### Finding the biaxial strain in the (0001) plane that gives AuSbTe2 (R3m) a chosen volume per atom

To find the biaxial strain in the (0001) plane at which AuSbTe2 (R3m) has a volume per atom of 26.18 Å³ within 0.01 Å³, runs at several settings are calculated with LDA in SIESTA. Calculations are available only at -1.5, -1, -0.5 and 0 %.

The search begins at 0 %, which gives 26.24 Å³. The value found up to this point is too high. Stretching a crystal usually gives it more volume, so the search moves to -1 %, where the result is 26.12 Å³. Drawing a straight line through the last two results puts the target near -0.50 %. The run is made at -0.5 %, the nearest available setting, and gives 26.18 Å³. The result is within the tolerance, and with that the search is complete after three runs.

The following table gives every run mentioned above, listed in the order they were made.

```
strain (%)  volume per atom (Å³)
0                          26.24
-1                         26.12
-0.5                       26.18
```